### The minimum optical phonon frequency of crystals of space group I-4: a search for a given value

To identify which of 12 crystals of space group I-4 reaches a minimum optical phonon frequency of 176.1 cm⁻¹ within 5.0 cm⁻¹, the minimum optical phonon frequency is calculated candidate by candidate with PBE as implemented in VASP.

The following table gives the mean atomic mass of every candidate, which is known in advance.

```json
[
  {"candidate": "Al4GaP5", "mean atomic mass (u)": 33.25},
  {"candidate": "AlNO4", "mean atomic mass (u)": 17.50},
  {"candidate": "AuPS4", "mean atomic mass (u)": 59.36},
  {"candidate": "Si9Sn", "mean atomic mass (u)": 37.15},
  {"candidate": "SiGeO4", "mean atomic mass (u)": 27.45},
  {"candidate": "ZnAg2SiSe4", "mean atomic mass (u)": 78.14},
  {"candidate": "AlGaAg2S4", "mean atomic mass (u)": 55.09},
  {"candidate": "Si9Pb", "mean atomic mass (u)": 46.00},
  {"candidate": "AlPO4", "mean atomic mass (u)": 20.33},
  {"candidate": "Zn4TeSe2S", "mean atomic mass (u)": 72.39},
  {"candidate": "Si9Ge", "mean atomic mass (u)": 32.54},
  {"candidate": "In2HgSe4", "mean atomic mass (u)": 106.59}
]
```

In earlier results for crystals of space group I-4, crystals with a higher mean atomic mass were mostly found to have a lower minimum optical phonon frequency, and this was taken into account in choosing the next candidate.

The first crystal examined is ZnAg2SiSe4, and its minimum optical phonon frequency is 25.4 cm⁻¹. To raise the result, a crystal with a lower mean atomic mass is selected: AlNO4 (17.50 u). Its calculation yields 176.4 cm⁻¹. This crystal meets the target within the tolerance and is thus the one being looked for.